### Selecting a crystal by density from among crystals that contain ruthenium

The aim is to find, among 8 crystals that contain ruthenium, one with a density of 9.98 g/cm³ within 0.30 g/cm³. Candidates are calculated one by one using MACE-MPA-0 in MACE 0.3.16. The table below gives the known mean atomic mass of every candidate.

| candidate | structure | mean atomic mass (u) |
|---|---|---|
| Ba2NbRuO6 | P4/mmm | 56 |
| CoRu2W | P4/mmm | 111 |
| MnPd2Pt2Ru3 | Pmmm | 120 |
| Fe3Ni8Ru | C2/m | 62 |
| Ta3Ru5W2 | P2/m | 142 |
| NiAg2Ru | R3m | 94 |
| Mn3RuO8 | Pm | 33 |
| CoNi2RuSi4 | Pm | 49 |

Among crystals that contain ruthenium, a higher mean atomic mass has mostly gone with a higher density in earlier results. The search uses this to decide which candidate to try.

For the first candidate, Ba2NbRuO6, the result is 6.68 g/cm³.

Too low. The next choice is NiAg2Ru, whose mean atomic mass of 94 u is higher, and it yields 10.29 g/cm³.

As the value exceeds the target, a crystal with a lower mean atomic mass is chosen next. This is Fe3Ni8Ru, at 62 u, and the result is 8.89 g/cm³.

The search ends here without a match. On the basis of the results so far and the rule guiding the search, the wanted crystal should have a mean atomic mass between 62 u and 94 u, but none of the candidates not yet calculated falls in that range. The closest result was that of NiAg2Ru, at 10.29 g/cm³.